The aim here is to find the strain along [100] under uniaxial stress for which HfTiNi2Si4 (Pm) has a mean nearest-neighbour distance of 2.4362 Å, within 0.0007 Å, using PBE calculations in VASP. Runs are limited to -2, -1, 0, +1 and +2 %, and no intermediate settings are available.

Starting at 0 %, we obtain 2.4301 Å. Physically, stretching a crystal usually moves its atoms apart. As the value so far is too low, the next run was made with +2 %, which yields 2.4377 Å.

As the target lies between what was found at 0 % and at +2 %, the search continues at +1 %, which gives 2.4343 Å. The target of 2.4362 Å falls between the results obtained for +1 % and +2 %, two adjacent settings, and both miss it by more than the tolerance. The search therefore ends with +2 % as the closest setting, at 2.4377 Å. A straight line through the two results reaches the target near +1.6 %.

The runs described above are listed in the table below in the order in which they were carried out.

| strain (%) | mean nearest-neighbour distance (Å) |
|---|---|
| 0 | 2.4301 |
| 2 | 2.4377 |
| 1 | 2.4343 |